Exercise: screening crystals of space group P3m1 for a chosen elastic constant C13

I look among 10 crystals of space group P3m1 for one with an elastic constant C13 of 138.6 GPa, within 4.0 GPa. Each candidate is calculated separately with MACE-MPA-0 in MACE 0.3.16.

Earlier calculations give the volume per atom for each candidate, as listed here.

| candidate | volume per atom (Å³) |
|---|---|
| Ge2Sn2Pb3C3 | 22.2 |
| NiIrRuSi6 | 14.8 |
| Zr2NbAl3N6 | 10.3 |
| MgZn3O4 | 12.3 |
| AlGaTlP3 | 22.9 |
| In2BAsP2 | 22.5 |
| Al5BAs6 | 22.1 |
| ZnPbSeS | 28.4 |
| NbCdSb2 | 28.8 |
| AlGaBP3 | 17.7 |

I choose the candidates using a trend from earlier results: among crystals of space group P3m1, the elastic constant C13 is mostly lower where the volume per atom is larger. My first calculation is for ZnPbSeS, which gives 13.1 GPa. I need a higher value, so I go to a crystal with a smaller volume per atom. For MgZn3O4, with 12.3 Å³, I get 91.5 GPa. This is too low, so I take a crystal with a smaller volume per atom next: Zr2NbAl3N6, whose volume per atom is 10.3 Å³. It gives 141.0 GPa. This is the crystal I was looking for, so the search ends after three runs.